**Locating a target electron affinity among films with (100) faces**

The search concerns 13 films with (100) faces, of which one with an electron affinity of 4.611 eV (within 0.100 eV) is wanted. Each electron affinity is calculated separately with LDA in VASP. The geometries were taken from an earlier relaxation with r2SCAN. The table below lists the band gap of the candidates as known from earlier calculations.

| candidate | crystal structure | film | band gap (eV) |
|---|---|---|---|
| GaTlTe2(100) | I4/mcm | 12.5 Å | 0.6 |
| GeSiC2(100) | P-4m2 | 11.0 Å, H-capped | 1.8 |
| YOF(100) | P4/nmm | 7.6 Å | 4.0 |
| Ga5AsP3N(100) | Imm2 | 7.5 Å | 0.4 |
| AlInAs2(100) | Pmn2_1 | 8.3 Å | 1.2 |
| ZrS2(100) | Pca2_1 | 6.4 Å | 1.2 |
| SrCaTi2O6(100) | I-42m | 10.8 Å | 2.5 |
| CaSO4(100) | Cmcm | 3.5 Å | 5.1 |
| InI(100) | Cmcm | 7.1 Å | 1.7 |
| Li2CN2(100) | I4/mmm | 5.5 Å | 3.3 |
| ZnSn2O3(100) | C2/m | 13.3 Å | 1.6 |
| Ga3As2P(100) | I-4m2 | 4.0 Å | 1.5 |
| ZrTiO4(100) | Pmma | 9.7 Å | 2.1 |

Among films with (100) faces, a smaller electron affinity is mostly seen where the band gap is larger, according to earlier results. This guides the selection. An electron affinity of 2.342 eV is obtained for the first candidate, CaSO4(100). As the value is too low, ZrTiO4(100) is calculated next, its band gap being smaller at 2.1 eV. The result is 4.624 eV. This crystal is therefore the one sought, and the search is ended.